We calculate the maximum zone-centre vibration frequency of BAs (zinc blende) with PBEsol in VASP at several values of the share of As replaced by Sb until it equals 658.78 cm⁻¹ within 4.00 cm⁻¹. The search is restricted to the settings 0, 33.3, 66.7, 83.3 and 100 %.

The run at 0 % comes out at 704.25 cm⁻¹.

With the extreme setting the value is too high, which leaves settings on one side only. 33.3 % comes next and gives 687.88 cm⁻¹.

A straight line through the last two runs reaches the target near 92 %. The nearest available setting, 100 %, gives 623.07 cm⁻¹.

Drawing a straight line through the last two results gives roughly 63 %. The closest setting, 66.7 %, yields 670.73 cm⁻¹.

Bracketed by 66.7 % and 100 %, the target is sought at 83.3 %, which gives 650.85 cm⁻¹.

Result: no setting found. 658.78 cm⁻¹ falls between the values for 66.7 % and 83.3 %. Closest: 83.3 % (650.85 cm⁻¹). Straight-line estimate: about 77 %.